### The defect formation energy of point defects in crystals that contain copper: a targeted search

Among 14 point defects in crystals that contain copper, a crystal is sought whose defect formation energy equals 4.1 eV to within 0.2 eV. Candidates are calculated one after the other with MACE-MPA-0 in MACE 0.3.16. Earlier calculations provide the maximum shift of a host atom for each candidate, as given in the following table.

```
candidate     crystal structure                                               defect  max. shift of a host atom (Å)
Al5Cu                     P-3m1    Cu-on-Al antisite (site 3 of 3), cell of 24 atoms                            0.1
Al5CuWMo                 P4/mmm                   W-on-Mo antisite, cell of 32 atoms                            0.0
Ba2LaTaCu2O8             P4/mmm           O vacancy (next to 2 Ta), cell of 27 atoms                            0.5
MgZrCu2C2                P4/mmm                          C vacancy, cell of 23 atoms                            0.1
ZrCuSiAs                 P4/nmm                  Cu-on-As antisite, cell of 32 atoms                            0.1
MgAl2Cu                    Cmcm                    Al interstitial, cell of 33 atoms                            2.7
MgAl4CuO8                 F-43m  O vacancy (next to 3 Al and 1 Mg), cell of 27 atoms                            0.3
CdCuSb             half-Heusler                  Cu-on-Cd antisite, cell of 24 atoms                            0.1
LiCu3                    I4/mmm           Cu vacancy (site 2 of 2), cell of 31 atoms                            0.1
Cu                          fcc                     N interstitial, cell of 28 atoms                            0.1
Zn8Cu5                    I-43m   Cu-on-Zn antisite (11-fold site), cell of 26 atoms                            0.1
KNb2CuO6                    R32                          K vacancy, cell of 39 atoms                            0.2
LaCu7O12                   Im-3                          O vacancy, cell of 39 atoms                            0.2
Ba2CuO3                    Immm           O vacancy (next to 2 Cu), cell of 29 atoms                            0.2
```

Within point defects in crystals that contain copper, earlier results show a higher defect formation energy mostly accompanying a larger maximum shift of a host atom, which guides the selection. The search begins with the O vacancy in LaCu7O12, which gives 1.0 eV. With the value too low, the O vacancy in Ba2LaTaCu2O8 is chosen next for its larger maximum shift of a host atom of 0.5 Å. Its result is 4.2 eV. For the O vacancy in Ba2LaTaCu2O8, the value of 4.2 eV falls within the tolerance, which concludes the search after two runs.